I searched for the pressure at which the mean nearest-neighbour distance of TiWO5 (I4mm) is 1.7943 Å, give or take 0.0020 Å, using r2SCAN in GPAW 26.7.0. Keep in mind that the calculations can only be done at 0, 4, 8, 12 and 16 GPa.

The first run, at 0 GPa, gave 1.8411 Å. With the current value too high, and given that pressure usually brings the atoms closer together, the sensible next step was 8 GPa. It produced 1.8148 Å. A straight line through the last two runs reaches the target at about 14.2 GPa. The nearest setting available is 16 GPa, which gave 1.7942 Å. This lands close enough to the target of 1.7943 Å, and the search ended after three runs.